For YSe (rock salt), the pressure is varied until the mean nearest-neighbour distance comes to 2.878 Å within 0.001 Å. Runs use ABINIT 10.8.3 with PBE. Each run must use one of the following settings: 0, 0.5, 1 and 1.5 GPa.

Starting at 0 GPa, the result is 2.885 Å. The current value is too high. Since pressure usually brings the atoms closer together, the next run uses 0.5 GPa, which gives 2.879 Å. The tolerance is met, which completes the search after two runs.